To find a crystal with a substitution energy of 1.65 eV, within 0.10 eV, candidates from a set of 11 point defects in crystals that contain aluminium are calculated one by one. The calculations use PET-OMat-S in UPET 0.3.1.

The following table collects the distance to the site's neighbours of the candidates, as found in earlier calculations.

| candidate | crystal structure | defect | mean distance to neighbours (Å) |
|---|---|---|---|
| AlGa4As5 | R3m | Cd-doped, cell of 40 atoms | 2.5965 |
| AlAs | wurtzite | Si-doped, cell of 48 atoms | 2.4209 |
| InAlN2 | P3m1 | Ga-doped, cell of 36 atoms | 2.0368 |
| Al4CoPtRu2 | P4/mmm | Fe-doped, cell of 32 atoms | 2.5231 |
| AlNi | CsCl type | Ru-doped, cell of 32 atoms | 2.5356 |
| Al3Ga2InN6 | P1 | Mn-doped, cell of 36 atoms | 2.0053 |
| MgAl2O4 | R3m | Si-doped, cell of 28 atoms | 1.9207 |
| AlCo | P4/mmm | Fe-doped, −0.5% biaxial strain in the (001) plane, cell of 32 atoms | 2.4593 |
| TaNbAl6 | C2/m | Sn-doped, cell of 24 atoms | 2.9084 |
| SrAlGaTe4 | I222 | La-doped, cell of 28 atoms | 3.4353 |
| AlSb | zinc blende | In-doped, cell of 32 atoms | 2.8298 |

Within point defects in crystals that contain aluminium, previous results show an opposite trend between the two properties: as the distance to the site's neighbours increases, the substitution energy mostly decreases. The next candidate is chosen with this in mind.

Fe-doped AlCo is calculated first, with a result of 1.22 eV.

To bring the result up, the search picks a crystal with a smaller distance to the site's neighbours: Si-doped AlAs (2.4209 Å). It gives 1.30 eV.

That is below the target. The next candidate therefore has a smaller distance to the site's neighbours: Ga-doped InAlN2, at 2.0368 Å, which gives 1.69 eV.

This crystal meets the target of 1.65 eV, which ends the search.